Matching a wanted maximum zone-centre phonon frequency without LO shift within crystals of space group Cm

This part records a search among 13 crystals of space group Cm for a maximum zone-centre phonon frequency without LO shift of 439.9 cm⁻¹, within 20.0 cm⁻¹. Each candidate was calculated on its own with PBEsol in the unnamed code.

For reference, this table shows the mean nearest-neighbour distance of each candidate from earlier calculations.

```
candidate    mean nearest-neighbour distance (Å)
Co4SiGe3                                   2.337
Mg4Te3S                                    2.621
TaNbSb2                                    2.771
ZrHfTi2O8                                  1.905
AlGa4InAs6                                 2.461
Si7Ge4Pb                                   2.390
Ni3Sn3Bi                                   2.592
Ga2In2AsP3                                 2.417
ScInO3                                     2.057
Al4SbP3                                    2.397
In4SbP3                                    2.573
CuAg2C3S3N3                                1.513
Ga4SbP3                                    2.381
```

The choice of candidates follows earlier results for crystals of space group Cm: there, those whose mean nearest-neighbour distance is larger mostly have a maximum zone-centre phonon frequency without LO shift that is lower. I calculated TaNbSb2 first. The result was 239.7 cm⁻¹. The value lies below the target, so I went on to Mg4Te3S, whose mean nearest-neighbour distance is smaller (2.621 Å). It gave 307.6 cm⁻¹. A straight line through the last two results puts the target at a mean nearest-neighbour distance of about 2.329 Å. Of the candidates left, Co4SiGe3 comes nearest with 2.337 Å, and it gave 441.1 cm⁻¹. Since this result is within the tolerance, I stopped here. This is the crystal the search was for.